The question was which of 13 crystals of two elements has a Fermi velocity of 6.6 ×10⁵ m/s, within 0.3 ×10⁵ m/s. The Fermi velocity had to be calculated with TPSS in VASP 6.6.1 for one candidate at a time. The crystal structures had been relaxed beforehand with PBE. Below is the mean atomic mass of every candidate, which did not need to be calculated:

| candidate | structure | mean atomic mass (u) |
|---|---|---|
| VNi2 | Immm | 56.1 |
| AlCu | R-3m | 45.3 |
| NiSb | NiAs type | 90.2 |
| Pt2Ru | CdI2 type | 163.7 |
| VC | WC type | 31.5 |
| WMo | Cmmm | 139.9 |
| PbBi | CsCl type | 208.1 |
| Mg2Ni | antifluorite | 35.8 |
| PbBi | R-3m | 208.1 |
| FeNi | CsCl type | 57.3 |
| Fe2Ni | P-3m1 | 56.8 |
| NbC | WC type | 52.5 |
| NbW | CsCl type | 138.4 |

For crystals of two elements, earlier results indicate that the Fermi velocity is mostly higher where the mean atomic mass is higher. The choice of candidates followed this.

1. For PbBi (R-3m), the first candidate, the result was 11.4 ×10⁵ m/s.
2. To bring the value down, the next crystal needed a lower mean atomic mass. I took NiSb, with 90.2 u, and the result was 6.4 ×10⁵ m/s.

The search can stop here, as this crystal matches the target value, 6.6 ×10⁵ m/s.